## Searching crystals of space group P-31m for a wanted transverse speed of sound

The task is to find, among 10 crystals of space group P-31m, a crystal with a transverse speed of sound of 2.77 km/s within 0.05 km/s. We calculate one candidate after another with SevenNet-0, using SevenNet. Earlier calculations give the volume per atom of each candidate, as listed below.

| candidate | volume per atom (Å³) |
|---|---|
| NiAs2O6 | 10.24 |
| Nb6CN2 | 14.02 |
| V6CN2 | 10.71 |
| ThHf2O6 | 14.24 |
| PbSb2O6 | 15.27 |
| Ta6CN2 | 13.74 |
| PbAs2O6 | 13.27 |
| ThSn2O6 | 14.29 |
| ThZr2O6 | 14.62 |
| Hg2SnF6 | 17.62 |

For crystals of space group P-31m, earlier results link a larger volume per atom to a lower transverse speed of sound in most cases, and this guides the choice.

The search opens with Ta6CN2, which gives 2.29 km/s. Since the last value is too low, the next candidate is V6CN2, with a smaller volume per atom of 10.71 Å³. We obtain 3.47 km/s. From a linear estimate based on the last two results, we expect the target near a volume per atom of 12.51 Å³. The nearest remaining candidate is PbAs2O6, at 13.27 Å³, which yields 2.78 km/s. That is close enough to 2.77 km/s, and the search ends with this crystal.